The aim is to find the share of In replaced by Sc at which the lattice parameter c of InCuO2 (R-3m) reaches 17.06 Å, within 0.02 Å, using PBEsol calculations in the unnamed code. Runs are possible only at the following settings: 0, 33.3, 66.7 and 100 %.

Starting at 0 %, the calculation gives 17.26 Å.

Starting from an end setting gave a result that is too high. The search therefore proceeds in the one direction left open, to 33.3 %, where the result is 17.16 Å.

A straight line through the last two runs reaches the target at about 67 %. The nearest available setting is 66.7 %, which gives 17.06 Å.

That is close enough to 17.06 Å, and the search stops after three runs.